The task is to find which of 8 crystals that contain oxygen has an effective electron mass of 0.31 mₑ, to within 0.02 mₑ. The effective electron mass is calculated for one candidate at a time with WC in GPAW 26.7.0. The crystal structures were relaxed beforehand with HSE06. Previous calculations provide the band gap for each candidate, as follows.

```
candidate   structure  band gap (eV)
CdTiO3         I4/mcm            1.7
HfO2         P4_2/nmc            4.6
Ba2AlGa3O8         P3            3.3
NbGaO4           P2/c            3.1
BaAlGaO4         P6_3            3.6
TiZnO3         I4/mcm            1.6
Ba2Al3GaO8         P3            3.8
BaGa2O4        P6_322            3.1
```

Past results for crystals that contain oxygen suggest that a larger band gap mostly means a larger effective electron mass, and this is used to guide the search.

The first calculation, for NbGaO4, yields 1.03 mₑ. Since the value is too high, the search moves to a smaller band gap and takes TiZnO3 (1.6 eV), which yields 0.30 mₑ. The result lies within tolerance of the target of 0.31 mₑ, so the search closes with this crystal.